This section describes a search for the pressure that brings the change in volume per atom of Pd (fcc) to -2.42 %, within 0.30 %. All runs use r2SCAN in the unnamed code. Calculations are available only at the following settings: 5, 10, 15 and 20 GPa.

An initial calculation at 10 GPa yields -4.65 %. As the value is too low and its dependence on the setting is not yet known, the next run is made at 20 GPa, with the result -8.22 %. Fitting a straight line to the two most recent runs gives an estimate of about 3.8 GPa. The nearest setting that can be used is 5 GPa, where the result is -2.50 %. This is sufficiently close to -2.42 %, and the search concludes at this point.